**Adjusting biaxial strain in the (001) plane to reach a target in-plane stress in YFeCu (Imma)**

We want the biaxial strain in the (001) plane at which YFeCu (Imma) has an in-plane stress of -2.7 GPa, with a tolerance of 0.2 GPa. Each run is a PBE calculation in VASP 6.6.1. Only the following settings can be used in a run: -2, -1, +1 and +2 %.

We start at +2 %. The result is 2.0 GPa. The next run uses -1 % and gives -1.2 GPa. This choice follows from two facts: the value so far is too high, and more stretching needs more tensile stress. The linear estimate from the last two runs is about -2.4 %. At -2 %, the nearest available setting, the result is -2.7 GPa. This lies within the tolerance around the target, and the search is complete after three runs.